What we want is the biaxial strain in the (001) plane at which Ni3PtSi4 (Pm) has a volume per atom of 12.79 Å³, give or take 0.01 Å³. To find it, we run PET-OMat-S calculations in UPET. Here the choice is fixed in advance: a run is possible at -1.5, -1, -0.5 and 0 % and at no other setting.

Starting with 0 %, the result is 12.97 Å³. Here is the reasoning. The value is too high, and stretching a crystal usually gives it more volume. Following that, we pick -0.5 % and get 12.91 Å³. If the change were linear, the target would be at about -1.50 %. Nearest to that is -1.5 %, and the run there gives 12.79 Å³. Here the result is inside the tolerance, and the search is done after three runs.